Which of 9 crystals of four elements has a formation energy of −1.89 eV/atom, within 0.07 eV/atom? The formation energy is calculated with PBEsol in the unnamed plane-wave code, one candidate at a time. The table lists the mean atomic mass of each candidate, which is already known.

<table>
<tr><th>candidate</th><th>structure</th><th>mean atomic mass (u)</th></tr>
<tr><td>Mg2Zn2Te3Se</td><td>R3m</td><td>80</td></tr>
<tr><td>Zn3AlInO6</td><td>R3m</td><td>39</td></tr>
<tr><td>Ba2Mn3As2O2</td><td>I4/mmm</td><td>69</td></tr>
<tr><td>Hf2AlPt2Sb</td><td>I-42d</td><td>149</td></tr>
<tr><td>SrTaNO2</td><td>Pmc2_1</td><td>63</td></tr>
<tr><td>Al2In4As5P</td><td>P3m1</td><td>77</td></tr>
<tr><td>Sc4Ga3InN8</td><td>P2/m</td><td>38</td></tr>
<tr><td>SiGe2SnO8</td><td>P-1</td><td>35</td></tr>
<tr><td>Fe6Ni3Ir2Ru</td><td>Cmmm</td><td>83</td></tr>
</table>

Among crystals of four elements, a higher mean atomic mass has mostly gone with a higher formation energy in earlier results. The search uses this as a guide. The search begins with Ba2Mn3As2O2, which gives −1.26 eV/atom. Since the result is too high, Zn3AlInO6 is chosen for its lower mean atomic mass (39 u). It gives −1.86 eV/atom. The search is complete, since this crystal's result is within the tolerance.